Using r2SCAN in the unnamed code, we calculate the electron affinity of 17 films that contain lead one by one until a value of 4.664 eV, within 0.090 eV, is found. The following table lists the band gap of the candidates, taken from earlier calculations.

```
candidate,crystal structure,film,band gap (eV)
SrZrTiPbO6(100),I-4,5.7 Å,3.692
CuPbAsO4(010),P-1,11.4 Å,2.292
BaCu2PbO3(100),–,"13 Å, Pb at the surface",1.241
Pb2TeSe(001),C2/m,21.8 Å,0.777
SnPbSe2(11-20),R-3m,8.7 Å,1.176
CdPbAsP(010),Cc,12.9 Å,0.406
Pb3Se2S(010),Immm,6.0 Å,1.789
SnPb2Se3(100),Immm,4.3 Å,1.674
Pb5Te3Se2(11-20),R-3m,4.5 Å,1.561
CaPbH4(100),Pmn2_1,5.4 Å,1.685
Pb3O4(100),Pbam,13.6 Å,1.593
PbS(001),rock salt,8.9 Å,1.285
PbSO3(010),P2_1/m,8.0 Å,2.892
MgSn2Pb2Se5(100),Imm2,8.3 Å,1.256
Pb2SeS(110),P2/m,11.0 Å,0.985
CdPb4Te5(110),I4/m,14.2 Å,0.919
Sr3Hg2PbCl12(11-20),–,"8 Å, Hg at the surface",2.719
```

Earlier results for films that contain lead show that those with a larger band gap mostly have a smaller electron affinity. This guides the choice of candidates. The first candidate is CuPbAsO4(010), with a calculated electron affinity of 3.356 eV. This is below the target, so a crystal with a smaller band gap is next: CdPb4Te5(110), with 0.919 eV. It gives 3.747 eV. Being below the target, the result calls for a smaller band gap. The next candidate, CdPbAsP(010) at 0.406 eV, gives 4.708 eV. This crystal is therefore the one sought, found after three runs.